The question here is which thickness of a film with (001) faces sets the band gap of CaSe (rock salt) to 2.27 eV, within 0.01 eV, and we answer it with BLYP calculations in VASP 6.6.1. The calculations start from crystal structures relaxed with PBE. The available settings are 8.9, 11.9, 14.9 and 17.9 Å, and no others.

At 8.9 Å, the first run yields 2.35 eV.

A first result above the target at the outermost setting leaves only one direction open. The search therefore turns to 11.9 Å and finds 2.31 eV.

The result approaches the target but does not reach it. A run further on, at 17.9 Å, gives 2.25 eV.

The runs at 11.9 Å and 17.9 Å enclose the target. A run at 14.9 Å, between them, yields 2.27 eV.

The result meets the target within the tolerance, and the search stops after four runs.

The following table gathers all runs from this section in the order of their execution.

\begin{tabular}{lr}
\hline
thickness (Å) & band gap (eV) \\
\hline
8.9 & 2.35 \\
11.9 & 2.31 \\
17.9 & 2.25 \\
14.9 & 2.27 \\
\hline
\end{tabular}